I tried to identify which of 9 crystals that contain hafnium has a band gap matching 3.161 eV within 0.200 eV. For this I ran r2SCAN+rVV10 calculations in VASP, one candidate at a time. For the geometry of each crystal I used structures relaxed earlier with PBEsol.

Since the mean atomic mass was already available for all candidates, I collected it in this table.

| candidate | structure | mean atomic mass (u) |
|---|---|---|
| ZrHfCN | Pm | 74 |
| CsHfSb | P4/nmm | 144 |
| Hf5Co4Ni | P4/mmm | 119 |
| HfN | rock salt | 96 |
| ZrHfSiO6 | P2 | 44 |
| ZrHf2TiO8 | P-4m2 | 52 |
| HfAl2 | P6_3/mmc | 77 |
| HfTi3O8 | C222 | 38 |
| ZrHfGe2O8 | I-4m2 | 45 |

Among crystals that contain hafnium, a higher mean atomic mass mostly goes with a smaller band gap, according to earlier results. This helped me decide which candidate to try.

I started with ZrHfGe2O8, which gave 4.968 eV.

This was too high, so I chose a crystal with a higher mean atomic mass next: HfAl2, whose mean atomic mass is 77 u. It gave 0.000 eV.

A straight line through the last two results puts the target at a mean atomic mass of about 57 u. Of the candidates left, ZrHf2TiO8 (52 u) comes nearest, and it gave 2.760 eV.

In the end, the search gave no crystal in the range I needed. My results and the search rule placed the wanted mean atomic mass between 45 u and 52 u, and none of the candidates still open to me has a value there. The nearest result I obtained belongs to ZrHf2TiO8, with 2.760 eV.